The task is to locate the biaxial strain in its plane at which PtSnSe2S2 (single layer) reaches an electron affinity of 4.726 eV, with a tolerance of 0.010 eV. Calculations were done with PBE in CP2K. Runs are available only at 0, +1.5, +3 and +4.5 %.

First, at 0 %: 4.604 eV. Run one was made at the end of the range and returned too low a value. That leaves settings on one side only. +3 % comes next and gives 4.726 eV. Since this is within tolerance, the search ends after two runs.